## Selection from films with (10-11) faces by surface energy

Among 9 films with (10-11) faces, one with a surface energy of 1.56 J/m² to within 0.05 J/m² was sought. Candidates were calculated one at a time with PBE in Quantum ESPRESSO. Earlier calculations provide the mean nearest-neighbour distance of each candidate, as given in the table below.

| candidate | crystal structure | film | mean nearest-neighbour distance (Å) |
|---|---|---|---|
| In(10-11) | R-3m | 14.4 Å | 3.2630 |
| Cu3Pd2(10-11) | R-3m | 4.7 Å | 2.4614 |
| LaI3(10-11) | P6_3/m | 8.0 Å | 3.1334 |
| MgSiO3(10-11) | R-3 | 8.0 Å | 1.7812 |
| GeSb2Te4(10-11) | R-3m | 7.5 Å | 2.8381 |
| In2Ag(10-11) | P-3m1 | 10.7 Å | 2.8863 |
| Li2HfN2(10-11) | P-3m1 | 10.0 Å | 1.9843 |
| CaAl2Ge2(10-11) | P-3m1 | 13.0 Å | 2.6258 |
| Li6TeO6(10-11) | R-3 | 5.0 Å | 1.8947 |

Earlier results for films with (10-11) faces show that those with a larger mean nearest-neighbour distance mostly have a lower surface energy. This trend guided the choice of candidates.

The first candidate is Li6TeO6(10-11), with a calculated surface energy of 0.48 J/m². Below target. Next is MgSiO3(10-11), chosen for its smaller mean nearest-neighbour distance (1.7812 Å), with the result 1.56 J/m². The search thus ends with this crystal, which meets the target within the tolerance.